The question addressed here is at which pressure the lattice parameter a of ZrHfO4 (Cmmm) reaches 6.779 Å, within 0.007 Å, and it is answered by SevenNet-0+D3(BJ) calculations in SevenNet. Calculations are available only at 0, 4, 8 and 12 GPa, so the answer can be given only in terms of these settings.

The first setting tried is 12 GPa, which gives 6.737 Å. It is established that pressure usually shortens the lattice parameters. As the value found up to this point is too low, the search continued at 4 GPa, where the calculation gave 6.832 Å.

The last two runs, joined by a straight line, suggest that the target lies at about 8.5 GPa. The next run therefore uses 8 GPa, the nearest setting available, and gives 6.783 Å. The result is thus within the tolerance, which concludes the search after three runs.